Which of the crystals that contain indium has the wanted Debye temperature

There are 9 crystals that contain indium to choose from. We want one with a Debye temperature of 310.0 K, give or take 10.0 K. We calculate one candidate at a time with PET-OMat-S in UPET.

For each candidate, the volume per atom is already known from earlier calculations. The table shows these values.

| candidate | structure | volume per atom (Å³) |
|---|---|---|
| ScIn2N3 | P3m1 | 15.55 |
| InBPN | P3m1 | 14.12 |
| Ga3InBSb5 | R3m | 28.83 |
| GaInS3 | R3c | 20.82 |
| InAs | Pa-3 | 26.96 |
| Mg14ZnIn | Amm2 | 22.25 |
| InTlAsP | Pmm2 | 29.18 |
| InCo2CuO4 | C2/m | 11.02 |
| Sc6Al3GaIn2N12 | P-1 | 10.90 |

Among crystals that contain indium, a larger volume per atom mostly goes with a lower Debye temperature. This is known from earlier results. It guided my choice.

First we calculate InCo2CuO4. It gives 463.0 K.

This is too high. So we pick a crystal with a larger volume per atom: ScIn2N3, with 15.55 Å³. It gives 407.2 K.

A linear estimate from the last two results gives a volume per atom of about 23.44 Å³. Mg14ZnIn is the closest of the remaining candidates, with 22.25 Å³. It gives 312.4 K.

It meets the target within the tolerance. The search needed three runs to find this crystal.